**Picking one of the crystals that contain tungsten by its volume per atom**

Here is the question. Which of these 12 crystals that contain tungsten has a volume per atom of 10.876 Å³, within 0.500 Å³? We calculate the volume per atom one candidate at a time, with r2SCAN in VASP 6.6.1. One thing is known in advance: the mean atomic mass. This table gives it for each candidate.

| candidate | mean atomic mass (u) |
|---|---|
| NaScW2O8 (I-4) | 46.97 |
| W2Mo3 (Fmmm) | 131.11 |
| Na2WSnO6 (R-3) | 44.45 |
| NbW (P3m1) | 138.37 |
| WN2 (Fd-3m) | 70.62 |
| W3Mo (R-3m) | 161.87 |
| Li2ZrWO6 (R3) | 38.49 |
| WTeO6 (P4mm) | 50.93 |
| Ta3WSe8 (Cmmm) | 113.20 |
| Ni7W (Fm-3m) | 74.34 |
| VW2MoSi8 (P2/m) | 61.60 |
| InCuW2O8 (C2/c) | 56.17 |

We can lean on earlier results for crystals that contain tungsten. In those, the volume per atom is mostly larger where the mean atomic mass is higher. So we pick candidates with that in mind.

First up is WN2, which gives 25.769 Å³. That is too high. So we want a crystal whose mean atomic mass is lower. We take Na2WSnO6, with a mean atomic mass of 44.45 u. It gives 11.702 Å³. Above target. We go to Li2ZrWO6, with its lower mean atomic mass of 38.49 u, and get 10.738 Å³. This meets 10.876 Å³ within the tolerance. So the search has found its crystal.